The aim was to find which of 12 crystals of space group P31m has a band gap of 2.38 eV to within 0.07 eV. Candidates were calculated one after another with GPAW at the PBE level. All calculations were performed on geometries previously relaxed with PBEsol.

For each candidate, the mean atomic mass is already known and is given in the table below.

| candidate | mean atomic mass (u) |
|---|---|
| GaIn5As2N4 | 71 |
| Y2Ga3InN6 | 49 |
| PdBi2 | 175 |
| Mg3ZnCd2Se3S3 | 58 |
| Cu6I3Br2F | 78 |
| Si6Ge5Sn | 54 |
| AlGa2In3Sb3As3 | 92 |
| GaSb5As2N4 | 74 |
| Cd3SeS2 | 80 |
| Mg3Zn2CdTe6 | 90 |
| AlGa5N6 | 38 |
| Al2In3BSb3P3 | 72 |

The choice of the next candidate was based on earlier results for crystals of space group P31m, according to which a higher mean atomic mass is mostly accompanied by a smaller band gap.

1. For GaSb5As2N4, the first candidate, the band gap was calculated as 0.00 eV.
2. A crystal with a lower mean atomic mass was required, since the result was too low. For Y2Ga3InN6, with 49 u, the calculation yielded 1.00 eV.
3. The value being below the target, the next candidate was AlGa5N6, which has a lower mean atomic mass (38 u). It gave 2.40 eV.

The target is met by AlGa5N6, with a value of 2.40 eV, after three runs.